Hunting through crystals that contain antimony for a target effective electron mass

Among 13 crystals that contain antimony, I looked for an effective electron mass of 0.79 mₑ to within 0.05 mₑ, calculating one candidate at a time with r2SCAN in VASP. For each candidate, the band gap is known from earlier calculations. Here are the values.

```
candidate      structure  band gap (eV)
Ga8Sb2As3P3           Pm          0.480
Li3SbS4            I-43m          2.321
Al4Bi2SbAs         P-42m          0.763
Al2InSb2As            Cm          0.973
AlIn3Sb2P2          Cmm2          0.445
Al3Ga2Sb4P           R3m          0.371
K3Sb            P6_3/mmc          0.804
Ga4In2SbAs3P2         P1          0.661
CaMnSbF           P4/nmm          0.680
Al3GaSb3As           R3m          0.624
Ga6SbAsP4           C222          1.145
InB4Sb4P             I-4          0.882
Na3SbSeS3            R3m          2.133
```

Earlier results offer a useful hint for crystals that contain antimony. Those with a larger band gap mostly also have a larger effective electron mass, so I chose with that in mind.

1. The search opens with Al3GaSb3As, whose effective electron mass turns out to be 0.14 mₑ.
2. Falling short of the target, I turned to a crystal with a larger band gap, Ga6SbAsP4 at 1.145 eV. It gives 0.13 mₑ.
3. That step with Ga6SbAsP4 took me further from the target, which shows that the band gap is not everything. The search goes on. Since the value is too low, I chose Na3SbSeS3, with a band gap of 2.133 eV, which is larger. The result is 0.82 mₑ.

That meets the target of 0.79 mₑ, so this crystal is the one.